Target: a mean nearest-neighbour distance of 3.03 Å, within 0.01 Å, for Y2GaAg (P4/mmm). Setting varied: pressure. Method: PBEsol in VASP. Calculations are available only at 0, 1.5, 3 and 6 GPa.

A first calculation at 0 GPa returns 3.07 Å. It is known that pressure usually brings the atoms closer together. The value so far is too high, so the search continues with 1.5 GPa, which yields 3.05 Å.

A straight line through the two latest results meets the target near 3.0 GPa, so the next run uses 3 GPa and gives 3.03 Å. That result meets the target of 3.03 Å within the tolerance. The search stops after three runs.

The runs, in the order performed, are as follows.

| pressure (GPa) | mean nearest-neighbour distance (Å) |
|---|---|
| 0 | 3.07 |
| 1.5 | 3.05 |
| 3 | 3.03 |